### Search over share of Te replaced by Se for a chosen band gap of Ga2TeS (single layer)

For Ga2TeS (single layer) we search for the share of Te replaced by Se that gives a band gap of 2.73 eV within 0.06 eV. Each run is an HSE06@PBE calculation in GPAW. Keep in mind that the geometries were taken from an r2SCAN relaxation done beforehand. The setup allows runs at 0, 33.3, 66.7 and 100 % and at nothing in between.

At 100 % the result is 2.92 eV. Because the first run already used an extreme setting and its value was too high, the search can only move in one direction. We tried 66.7 % next, which gives 2.69 eV. This is within the tolerance, and the search is complete after two runs.